Target: a volume per atom of 12.85 Å³ for Co2Ni3Si10 (R-3m), within 0.03 Å³. Setting varied: biaxial strain in the (0001) plane. Method: PBEsol in VASP. Keep in mind that the calculations are available at -1.6, -0.8, 0, +0.8 and +1.6 % and at no other settings.

Run 1 is at 0 % and yields 12.72 Å³. At this point the result is too low. It is known that stretching a crystal usually gives it more volume. Following that, the next run uses +0.8 %, and the value there is 12.86 Å³. That result is close enough to the target, and the search ends. By interpolation between the runs, the value would hit 12.85 Å³ exactly at roughly +0.743 %.